Our target is a Fermi velocity of 9.152 ×10⁵ m/s, within 0.300 ×10⁵ m/s, among 11 crystals that contain copper. Candidates are calculated one at a time with PBEsol in GPAW.

For reference, the table below lists the mean nearest-neighbour distance of each candidate, taken from earlier calculations.

| candidate | mean nearest-neighbour distance (Å) |
|---|---|
| CdCuO2 (P-4m2) | 2.021 |
| AlCu2Ag (F-43m) | 2.601 |
| CoCu3 (Cu3Au type) | 2.512 |
| Li2InCu (F-43m) | 2.706 |
| AlCuRh (P3m1) | 2.530 |
| NiCuRu (I4mm) | 2.513 |
| Cu3As (Cu3Au type) | 2.616 |
| InCuTeS (R3m) | 2.423 |
| GaCuSn (I4mm) | 2.701 |
| CuS (P4_2/mmc) | 2.272 |
| Al2CuAu (P-3m1) | 2.524 |

We are guided by earlier results for crystals that contain copper, in which a larger mean nearest-neighbour distance mostly came with a higher Fermi velocity.

The first candidate is CoCu3, with a Fermi velocity of 2.271 ×10⁵ m/s. Being below the target, this calls for a candidate with a larger mean nearest-neighbour distance. Li2InCu, at 2.706 Å, gives 10.022 ×10⁵ m/s. A straight line through the last two results puts the target at a mean nearest-neighbour distance of about 2.684 Å. Of the candidates left, GaCuSn comes nearest, with 2.701 Å, and it gives 11.437 ×10⁵ m/s. The rule of thumb fails for GaCuSn, whose result moved away from the target. The mean nearest-neighbour distance is clearly not all that counts, but we keep going. Since the value is too high, the next candidate should have a smaller mean nearest-neighbour distance. We chose Cu3As, with 2.616 Å, and found 9.185 ×10⁵ m/s. This is within the tolerance of the target value, so this crystal is the one we were looking for, found after four runs.